Which of 8 point defects in crystals that contain chlorine reaches a maximum gap near the Fermi level of 0.481 eV, within 0.080 eV, is settled by calculation. With PBE+D3(BJ) in VASP 6.6.1, the candidates are treated one at a time. We begin from the change in volume per atom of the candidates, available from earlier calculations and listed below.

```
candidate  crystal structure                                              defect  change in volume (%)
KNbCl6                  P2_1                          Hf-doped, cell of 32 atoms                 0.909
BiTeCl                P6_3mc    25% Sb, +4.5% biaxial strain in the (0001) plane                -1.207
NiCl2                   R-3m  4.17% Se, −4.5% biaxial strain in the (0001) plane                 0.229
MgZnCl4                 C2/m                                            16.7% Ga                 1.185
ZrCl4                   P2/c                           I-doped, cell of 30 atoms                 2.735
WMoP2Cl2                P3m1                           O-doped, cell of 24 atoms                -1.201
NbCl4                   C2/m                          Br-doped, cell of 30 atoms                 0.889
BiSCl                   Pnma                          Pb-doped, cell of 24 atoms                -0.640
```

The choice is guided by what earlier results show for point defects in crystals that contain chlorine: a larger change in volume per atom usually comes with a larger maximum gap near the Fermi level. For I-doped ZrCl4, the first candidate, the calculation gives a maximum gap near the Fermi level of 2.851 eV. To bring the value down, we move to a smaller change in volume per atom and take Pb-doped BiSCl, at -0.640 %. The calculation gives 1.771 eV. The result lies above the target. We therefore turn to a crystal with a smaller change in volume per atom, namely BiTeCl with 25% Sb (-1.207 %), and obtain 0.442 eV. Its result lies within the tolerance of the target, so this is the crystal sought, found after three runs.